**Finding the share of Cd replaced by Mg that gives Cd4HgSe4S (R3m) the wanted lattice parameter c**

Question: at which share of Cd replaced by Mg does Cd4HgSe4S (R3m) reach a lattice parameter c of 17.6210 Å, to within 0.0200 Å? The answer comes from PET-OMAD-S calculations run in UPET. The available runs cover 0, 37.5, 50, 75 and 100 %, and nothing in between or beyond.

A first calculation at 37.5 % comes out at 17.4475 Å. The target is higher than that, but one point isn't enough to know which way to go. A run at 75 % gives 17.2794 Å. That moved away from the target, so we switch to the other side and try 0 %, which gives 17.6165 Å. It is within the tolerance, so the search is done after three runs.